This entry searches for the share of Ge replaced by C at which Si2Ge2Sn (Cm) has a formation energy of 0.2910 eV/atom, within 0.0100 eV/atom. All runs use MACE-MPA-0 in MACE. Runs are available only at 0, 25, 50 and 100 %.

The search starts at 0 %. The result is 0.0678 eV/atom. First run: extreme setting, value too low. Remaining settings lie on one side. Run at 25 % gives 0.2631 eV/atom. Still short of the target, in the right direction. The next run is at 50 %, giving 0.2975 eV/atom. That is close enough to 0.2910 eV/atom. Search done after three runs.

Each run from the text above is listed here in the order it was done.

```
share replaced (%)  formation energy (eV/atom)
0                                       0.0678
25                                      0.2631
50                                      0.2975
```